To find which of 11 crystals that contain barium reaches a formation energy of −0.5193 eV/atom within 0.1000 eV/atom, the candidates are calculated in turn with PBE in SIESTA. The following table gives the volume per atom of the candidates, as obtained in earlier calculations.

| candidate | structure | volume per atom (Å³) |
|---|---|---|
| BaLi2Si | Pmmn | 24.96 |
| Ba2TiNbO6 | Fm-3m | 13.59 |
| BaSrRu2O6 | Fm-3m | 12.91 |
| BaZrO3 | cubic perovskite | 15.19 |
| Ba2AgIO6 | Fm-3m | 15.86 |
| Ba3Mg2Bi3 | P-4m2 | 39.75 |
| BaSrHf2O6 | P4/mmm | 14.56 |
| BaZrHfSnO6 | Fmm2 | 14.91 |
| Ba2ScTaO6 | P4/mmm | 14.34 |
| BaNi2P2 | I4/mmm | 18.59 |
| Ba3TaNbO8 | R3m | 18.02 |

For crystals that contain barium, earlier results indicate that the formation energy is mostly higher where the volume per atom is larger. The search uses this to decide which candidate to try.

The first crystal to be calculated is BaSrHf2O6, and the result is −3.5312 eV/atom. Since the value is too low, a candidate with a larger volume per atom is chosen next. This is Ba3Mg2Bi3, whose volume per atom is 39.75 Å³, and its result is −0.5538 eV/atom. This crystal is the one that was looked for, so the search ends here.